**Search among crystals that contain arsenic for a given formation energy**

This search covers 12 crystals that contain arsenic. The target formation energy is -0.3265 eV/atom, within 0.0200 eV/atom. Candidates are calculated one after the other with PBEsol+D3 in GPAW. Each candidate's mean atomic mass is already available:

```
candidate    structure  mean atomic mass (u)
GaIn2AsP2         Imm2                    73
Al2Ga4As5P          P1                    62
Al3AsP2           P3m1                    36
Ga4Sb3As          Amm2                    90
AlGa2As3            Cc                    65
MgPbAs2           P3m1                    95
Al2Ga4AsP5          P1                    47
Ga3SbAs2         I-4m2                    80
Li4Mg4Bi3As      P-43m                    69
MgSiAs2           P3m1                    51
AlGaSbAs           R3m                    73
In2BiAs          P-4m2                   128
```

Earlier data on crystals that contain arsenic: mean atomic mass and formation energy mostly rise together. So a higher mean atomic mass points to a higher formation energy. This guides the selection.

The first candidate, Al2Ga4As5P, gives -0.3525 eV/atom. Below the target. Next candidate: AlGa2As3, with a higher mean atomic mass of 65 u. Result: -0.3382 eV/atom. This crystal is the one sought. The search ends.